## Si3Ge8Sn3 (Cm): the share of Sn replaced by Pb required for a given volume per atom

It was to be found at which share of Sn replaced by Pb the volume per atom of Si3Ge8Sn3 (Cm) comes to 25.4 Å³, within 0.1 Å³. For this, calculations were run with PET-OMat-S in UPET 0.3.1. Only 0, 33.3, 66.7 and 100 % are available as settings for these runs.

A value of 25.7 Å³ was obtained from the first run, at 33.3 %. Too high a value was obtained, and one run does not show which way to go. A second run at 100 % gave 26.3 Å³. The last step went the wrong way, so 0 %, on the other side, was run next. It gave 25.4 Å³. With this result the target of 25.4 Å³ is reached within the tolerance, and the search was ended after three runs.